At what pressure does the lattice parameter c of Nb2Co7 (C2/m) reach 6.0185 Å, to within 0.0080 Å? This question is addressed here by calculations with PET-OMat-S in UPET 0.3.1. The set of settings at which calculations were possible is limited to 0, 5, 10 and 15 GPa.

The first calculation, at 0 GPa, gives 6.1320 Å. At this stage the result is too high. It is known that pressure usually shortens the lattice parameters, and the search therefore moves to 5 GPa. This setting gives 6.0696 Å. A straight line through the preceding two runs meets the target at approximately 9.1 GPa. Since 10 GPa is the nearest setting available, the calculation is made there, giving 6.0235 Å. This value meets the target of 6.0185 Å within the tolerance, so no further runs are required.